## The share of In replaced by Al at which GaIn3O6 (R3) reaches the lattice parameter c I was after

My question here is simple: what share of In replaced by Al brings the lattice parameter c of GaIn3O6 (R3) to 13.336 Å, give or take 0.050 Å? To find out, I ran SevenNet-l3i5 calculations in SevenNet. The settings available to me were limited to 0, 33.3, 66.7 and 100 %.

The first calculation, at 100 %, comes out at 13.240 Å. Because I had started at an extreme setting and fallen short, there was only one direction left to go. I moved to 33.3 % and obtained 13.938 Å. 33.3 % and 100 % lie on either side of the target, so 66.7 % is the natural next step. It gives 13.500 Å. So the target of 13.336 Å cannot be hit with the settings on offer. It lies between the results for the neighbours 66.7 % and 100 %, neither within the tolerance. The best of the two is 100 %, with 13.240 Å. If the value changed in a straight line between them, it would reach the target at about 88 %.

Laid out in one place, and in the order in which they were made, the runs look like this.

```
share replaced (%)   c (Å)
100                 13.240
33.3                13.938
66.7                13.500
```